Determination of the biaxial strain in the (001) plane at which Cu3AsS4 (Pmn2_1) attains a specified density

Calculations with PET-MAD-S 1.6 in UPET are used to establish the biaxial strain in the (001) plane that gives Cu3AsS4 (Pmn2_1) a density of 4.558 g/cm³, to within 0.010 g/cm³. Only the settings -1.6, -0.8, 0, +0.8 and +1.6 % can be used for runs.

The search is begun at +0.8 %, where 4.454 g/cm³ is found. Because stretching a crystal usually lowers its density, a value that is too low indicates on which side the search should continue. Accordingly, -0.8 % is tried next, and 4.558 g/cm³ is obtained. The result agrees with the target, 4.558 g/cm³, to within the tolerance. The search is therefore stopped.